### Screening crystals that contain nitrogen for a target volume per atom

The question is which of 10 crystals that contain nitrogen has a volume per atom of 14.12 Å³, to within 0.40 Å³. Candidates are calculated one after the other with PBE in the unnamed code.

The mean atomic mass of each candidate needs no new calculation. It is given in the table below.

\begin{tabular}{lrr}
\hline
candidate & structure & mean atomic mass (u) \\
\hline
AlN & I4/mcm & 20.5 \\
AlN & Pm-3m & 20.5 \\
Mg3Sn2N2 & R-3m & 48.3 \\
Os3N & P6\_3/mmc & 146.2 \\
Hf7N & R-3 & 157.9 \\
Ca3Sn3N2 & P4/mmm & 63.0 \\
Ta2N & P-31m & 125.3 \\
Mg3ZrN2 & I4/mmm & 32.0 \\
SiBN2 & P-3m1 & 16.7 \\
MgSiN & P4/mmm & 22.1 \\
\hline
\end{tabular}

Among crystals that contain nitrogen, the mean atomic mass and the volume per atom mostly rise together, according to earlier results. The search uses this relation.

The search starts with AlN (Pm-3m), which gives 10.25 Å³.

The result is below the target. Moving to a higher mean atomic mass leads to Ca3Sn3N2, whose mean atomic mass is 63.0 u. The calculation gives 22.39 Å³.

The last two results define a straight line that meets the target at a mean atomic mass near 34.0 u. The candidate Mg3ZrN2, with 32.0 u, comes closest. The calculation gives 14.80 Å³.

A linear estimate from the last two results places the target near a mean atomic mass of 29.2 u. The closest remaining candidate is MgSiN, at 22.1 u. Its result is 11.99 Å³.

The search ends without a match. The results so far and the rule that guided the search put the mean atomic mass of the wanted crystal between 22.1 u and 32.0 u. None of the untried candidates falls in that range. The closest result was that of Mg3ZrN2, at 14.80 Å³.